The question considered is which share of Ge replaced by Sb brings the distance to the site's neighbours of Si3Ge4C (Pm) to 2.6079 Å, with a tolerance of 0.0050 Å. It is answered by PBE calculations in GPAW. Results exist for the settings 0, 6.25, 12.5 and 25 % only. Intermediate settings were not computed.

The run at 25 %, the first of the series, gives 2.6346 Å. A value that is too high at the outermost setting leaves only one direction open. This was the outcome of the first run, and the search continued with 6.25 %, which gave 2.5965 Å. From the last two points, a linear estimate puts the target at roughly 11.9 %. The nearest setting is 12.5 %, where the result is 2.6098 Å. The search therefore ends, having required three runs in total.